We set out to find which share of Si replaced by Sn gives SiSeS (single layer) a mean nearest-neighbour distance of 2.50 Å, within 0.01 Å, by calculating with r2SCAN in the unnamed plane-wave code. The calculations can only be run at a fixed set of settings, however: 0, 25, 50, 75 and 100 %.

The opening run is made at 25 % and returns 2.41 Å.

So far the value is too low, and with a single run there is no telling which direction helps. At 0 %, the second run gives 2.37 Å.

A straight line through the last two runs reaches the target at about 81 %. The nearest available setting is 75 %, which gives 2.50 Å.

Close enough to the target of 2.50 Å, that result ends the search.